Using PBEsol in VASP, we calculate the mean nearest-neighbour distance of one candidate after another from 14 crystals that contain zirconium until one comes within 0.0200 Å of 2.1806 Å. The mean atomic mass of each candidate is known already. The values are these:

| candidate | mean atomic mass (u) |
|---|---|
| Zr2HfSiO8 (C222) | 43.1 |
| La4Zr2HfO12 (R-3) | 58.3 |
| ZrVPd2Si4 (P4/mmm) | 58.4 |
| Zr2HfTi3Al2Ni (Amm2) | 68.6 |
| BaZrSnPbO6 (F-43m) | 65.0 |
| ZrHfTiSiS8 (I-4) | 50.2 |
| Zr6InCoSb (P-62m) | 93.7 |
| Zr2HfTiS8 (R3m) | 55.4 |
| BaZr2SnO6 (Amm2) | 53.4 |
| ZrCu2Si2 (I4/mmm) | 54.9 |
| Zr9Pd11 (I4/m) | 99.6 |
| Zr2HfNb2C2N3 (Imm2) | 61.3 |
| Zr8Al4CN3 (P-3m1) | 55.7 |
| Zr2TiMoN4 (P2/m) | 47.8 |

Earlier results for crystals that contain zirconium show that those with a higher mean atomic mass mostly have a larger mean nearest-neighbour distance. This guides the choice of the next candidate.

For the first candidate, Zr6InCoSb, the mean nearest-neighbour distance comes out at 2.7912 Å. As the result lies above the target, the next choice is Zr8Al4CN3, with a lower mean atomic mass of 55.7 u. It gives 2.4354 Å. Since the value exceeds the target, the next candidate should have a lower mean atomic mass. This is Zr2HfSiO8, at 43.1 u, which yields 1.9129 Å. Assuming a straight line through the last two results gives an estimated mean atomic mass of 49.6 u. Of the candidates still open, ZrHfTiSiS8, with 50.2 u, is closest. It gives 2.2949 Å. The last two results, taken on a straight line, point to a mean atomic mass of about 48.1 u. We therefore take Zr2TiMoN4, whose mean atomic mass of 47.8 u is nearest, and obtain 2.1691 Å. This is the crystal that was sought, so the search stops after five runs.